Which share of Ni replaced by Fe brings the magnetocrystalline anisotropy per volume of CoNi (WC type) to a set value?

Which share of Ni replaced by Fe gives CoNi (WC type) a magnetocrystalline anisotropy per volume of 0.98 MJ/m³, to within 0.10 MJ/m³? Runs with PBEsol in VASP settle the question. You can run the calculation only at 0, 25, 50 and 75 %.

Run one uses 50 % and returns -0.77 MJ/m³. That is too low, and one run does not show which way to go, so the second run uses 75 %. It gives -2.82 MJ/m³.

A linear estimate from the last two runs points to about 29 %. You take the closest setting, 25 %, and get 0.56 MJ/m³. That step helps but falls short, so you go on to 0 %, which yields 1.27 MJ/m³. No setting reaches the target of 0.98 MJ/m³. The neighbouring settings 0 % and 25 % give results on either side of it, but neither lies within the tolerance. The closer one is 0 %, with 1.27 MJ/m³. A straight line between the two results crosses the target at about 10 %.